The task is to identify which of 9 crystals that contain tungsten reaches a maximum zone-centre phonon frequency without LO shift of 536.01 cm⁻¹ within 20.00 cm⁻¹. Calculations with PET-OMAD-S in UPET treat one candidate at a time.

The candidates and their known mean atomic mass are listed in the table below.

| candidate | structure | mean atomic mass (u) |
|---|---|---|
| HfTa2W2C5 | C2/m | 97 |
| TaWSi2Ge2 | C2/m | 94 |
| MgW | Cmmm | 104 |
| HfWO5 | I4mm | 63 |
| W3MoN4 | P-6m2 | 88 |
| TiRu6W | P4/mmm | 105 |
| HfWSi2 | P4/mmm | 105 |
| Ti2WN3 | I4/mmm | 54 |
| WMoSe6 | P4mm | 94 |

Within crystals that contain tungsten, earlier results link a higher mean atomic mass to a smaller value of maximum zone-centre phonon frequency without LO shift in most cases. The candidates are chosen accordingly. First, HfWO5 is calculated, giving a maximum zone-centre phonon frequency without LO shift of 1019.31 cm⁻¹. Because the result is too high, TaWSi2Ge2 is calculated next. Its mean atomic mass of 94 u is higher, and it yields 341.51 cm⁻¹. From a linear estimate, the target corresponds to a mean atomic mass of about 85 u. The search continues with W3MoN4, whose mean atomic mass of 88 u is nearest, and obtains 537.94 cm⁻¹. This is the crystal that was looked for, and the search ends.